The effective hole mass of 8 crystals of three elements is calculated one by one with LDA (SIESTA) until one reaches 1.96 mₑ within 0.03 mₑ. Relaxation was done separately, with PBEsol.

Candidates with their minimum direct gap, as calculated before:

```
candidate  structure  minimum direct gap (eV)
Hf2Pb3S7      I4/mmm                     1.00
Al2SbAs          R3m                     0.43
MgSc2O4          R3m                     3.20
Ga2CdTe4         I-4                     1.06
NbAlO4          Pnc2                     3.22
TiSi3C4        P-4m2                     1.30
AlIn2N3           R3                     0.78
AlGa5N6           R3                     2.40
```

Earlier results for crystals of three elements show that a larger minimum direct gap mostly goes with a larger effective hole mass. This guides the choice of candidates here.

Start with Hf2Pb3S7: 0.86 mₑ.

This is too low, so the next candidate has a larger minimum direct gap: MgSc2O4, with 3.20 eV. It gives 1.00 mₑ.

To bring the result up, NbAlO4 is calculated next, with a larger minimum direct gap of 3.22 eV. It gives 1.96 mₑ.

Result for NbAlO4: 1.96 mₑ. Within tolerance. Search ends.